Calculations with PBEsol in the unnamed plane-wave code are used, one candidate at a time, to find which of 9 films with (110) faces has a minimum direct gap of 0.47 eV to within 0.10 eV.

From earlier calculations, the mean nearest-neighbour distance is available for every candidate. These values appear in the table that follows.

| candidate | crystal structure | film | mean nearest-neighbour distance (Å) |
|---|---|---|---|
| Th5Si5S4O16(110) | – | 13 Å, S at the surface | 1.83 |
| GeO2(110) | C222_1 | 4.4 Å | 1.75 |
| CuBSe2(110) | I-42d | 3.7 Å | 2.05 |
| Na2PS3(110) | C2/m | 16.7 Å | 2.29 |
| TiPdSi(110) | half-Heusler | 10.3 Å | 2.46 |
| MgZnO2(110) | P4/mmm | 17.0 Å | 2.11 |
| Ga2AsP(110) | I-42d | 5.9 Å | 2.37 |
| HfO2(110) | – | 11 Å, O at the surface | 2.04 |
| MgO(110) | rock salt | 16.4 Å | 2.07 |

Earlier results for films with (110) faces show that those with a larger mean nearest-neighbour distance mostly have a smaller minimum direct gap. This guides the choice among the candidates.

The first candidate is CuBSe2(110), with a minimum direct gap of 1.97 eV. To bring the value down, the next candidate is Na2PS3(110), whose mean nearest-neighbour distance is larger at 2.29 Å. The result is 3.03 eV. Against the rule of thumb, Na2PS3(110) lands further from the target, which shows that mean nearest-neighbour distance alone does not decide the outcome. The search goes on. Since the value is too high, a crystal with a larger mean nearest-neighbour distance is chosen next. This is TiPdSi(110), with 2.46 Å, and it gives 0.19 eV. Linear estimation from the last two results gives a mean nearest-neighbour distance of about 2.44 Å. Of the remaining crystals, Ga2AsP(110), at 2.37 Å, lies nearest, and it yields 0.51 eV. Since the result is close enough to the target of 0.47 eV, this is the crystal sought, found after four runs.